To find the biaxial strain in the (001) plane at which the volume per atom of NbCd (Pmma) is 18.69 Å³, within 0.02 Å³, I ran a series of calculations with PBEsol in VASP 6.6.1. The settings open to us are -0.5, 0, +0.5 and +1 %, and no other values can be run.

I started at 0 % and got 18.49 Å³. Since the value was too low and stretching a crystal usually gives it more volume, the sensible next step was +0.5 %. It gave 18.59 Å³. Drawing a straight line through the last two results puts the target at roughly +1.00 %. The closest setting I could use was +1 %, and there the result was 18.70 Å³. Since this lies within the tolerance, the search was complete after three runs.